**Crystals of space group I-4 screened for a target elastic constant C13**

Among 12 crystals of space group I-4, the task is to find one with an elastic constant C13 of 53 GPa, within 4 GPa. The elastic constant C13 is calculated with PET-MAD-S 1.6 in UPET, one candidate at a time.

Earlier calculations give the volume per atom of each candidate, as listed below.

```
candidate   volume per atom (Å³)
Al4GaN5                     10.6
Cu2GePbSe4                  25.4
Al4GaAs5                    22.9
CuAgHgGeS4                  21.5
Al4GaSb5                    29.4
YInAg2H8                    10.9
BeSn2PbAs4                  27.5
ZnCu2SiS4                   17.9
Al4GaP5                     20.5
ZnCdCl4                     28.4
YGaAg2H8                    10.5
Si4PbC5                     11.7
```

In earlier results for crystals of space group I-4, the volume per atom and the elastic constant C13 mostly move in opposite directions, so that a larger volume per atom tends to mean a lower elastic constant C13. The candidates are picked with this in mind.

The first candidate is ZnCu2SiS4, and its elastic constant C13 comes out at 67 GPa. Since the value is too high, the next choice is Al4GaP5, with a larger volume per atom of 20.5 Å³. The result is 58 GPa. A straight line through the last two results puts the target at a volume per atom of about 21.9 Å³. Of the candidates left, CuAgHgGeS4 comes nearest, at 21.5 Å³, and it gives 54 GPa. This is the crystal the search was looking for.